### Finding a crystal with a wanted substitution energy among lead-doped crystals

Using PBEsol in the unnamed code, we will calculate the substitution energy of 12 lead-doped crystals one by one until we find one at 1.54 eV, allowing a deviation of 0.20 eV. Earlier calculations give the change in volume per atom of each candidate, listed in the table below.

| candidate | crystal structure | defect | change in volume (%) |
|---|---|---|---|
| GaAlP2 | P3m1 | Pb-doped, cell of 36 atoms | 2.224 |
| Ni3Cu3Sb2 | P-4m2 | Pb-doped, cell of 32 atoms | 0.646 |
| Ti2O3 | R-3c | Pb-doped, cell of 40 atoms | 2.999 |
| AlIn3P4 | P-42m | Pb-doped, −2.4% biaxial strain in the (001) plane, cell of 32 atoms | 1.979 |
| Si2GeSn | P-6m2 | Pb-doped, cell of 32 atoms | 0.550 |
| InAgS2 | Fdd2 | Pb-doped, −1% biaxial strain in the (110) plane, cell of 32 atoms | 2.683 |
| Ti3In | P6_3/mmc | Pb-doped, cell of 24 atoms | 0.435 |
| Ga5In2P7 | Imm2 | Pb-doped, cell of 28 atoms | 1.442 |
| In3AgP2Te2 | P-4m2 | Pb-doped, cell of 32 atoms | 1.172 |
| LiHS | Ama2 | Pb-doped, cell of 48 atoms | 3.369 |
| CaAl2O4 | P2_1/m | Pb-doped, cell of 28 atoms | 7.117 |
| Cu2ZnSnS4 | I-42m | Pb-doped, cell of 40 atoms | 4.131 |

Earlier results for lead-doped crystals show that those with a larger change in volume per atom mostly have a higher substitution energy. We can use this to guide the choice.

1. To start, we calculate Pb-doped LiHS and obtain 3.46 eV.
2. The value lies above the target. A crystal with a smaller change in volume per atom is therefore next: Pb-doped AlIn3P4, whose change in volume per atom is 1.979 %. It gives 2.40 eV.
3. A straight line through the last two results puts the target at a change in volume per atom of about 0.851 %. Among the crystals left, Pb-doped Ni3Cu3Sb2 comes nearest (0.646 %), and it gives 0.94 eV.
4. Using a straight line through the two latest results, the estimate is a change in volume per atom of about 1.194 %. Of the candidates left, Pb-doped In3AgP2Te2 (1.172 %) is closest, and its result is 1.07 eV.
5. This is too low, so a crystal with a larger change in volume per atom is taken next: Pb-doped Ga5In2P7, with 1.442 %. It gives 1.58 eV.

This is the crystal we were looking for, so the search is finished.